### Finding the pressure that gives H4CSN2 (Pnma) a chosen density

The question here is at which pressure the density of H4CSN2 (Pnma) reaches 1.74 g/cm³, to within 0.02 g/cm³. We answer it with rVV10 calculations in the unnamed code. The calculations can only be run at the following settings: 0, 1.5, 3 and 4.5 GPa.

To start, we try 0 GPa, which gives 1.50 g/cm³.

The result so far is too low. Since pressure raises the density, the next setting should lie on the side that corrects this, so we ran 3 GPa, which gave 1.73 g/cm³. This result meets the target within the tolerance, so we stopped the search at this point.